Here is how I found the biaxial strain in the (0001) plane at which Ru (hcp) has a Fermi velocity of 7.008 ×10⁵ m/s, to within 0.020 ×10⁵ m/s. All runs were done with PBEsol in the unnamed plane-wave code. I should add that I can only run the calculations at -3, -2, -1 and 0 % and at nothing in between.

To begin with I tried -2 %, which gave 7.214 ×10⁵ m/s. Since the result was too high and one point alone gives no direction, I added a run at -3 %, which came out at 7.313 ×10⁵ m/s. A straight line through the last two runs reaches the target at about +0.1 %, and the nearest setting available is 0 %, which gave 7.002 ×10⁵ m/s. Since this lies within the tolerance, the search was complete after three runs.